Calculations with PBEsol in ABINIT are used to determine the biaxial strain in its plane at which the band gap of BSb (single layer) comes to 0.275 eV, within a tolerance of 0.004 eV. In answering it, we can draw only on calculations at -1, 0, +1 and +2 %, the settings at which runs are possible.

At 0 %, the initial run gives a value of 0.306 eV. The value so far lies above the target. Since one run cannot show the direction to go, we try +2 % next and obtain 0.362 eV.

The linear estimate based on the two most recent runs is about -1.1 %. Since -1 % is the nearest setting available, we calculate there and find 0.276 eV. The result is close enough to the target value of 0.275 eV to fall within the tolerance, and the search is complete after three runs.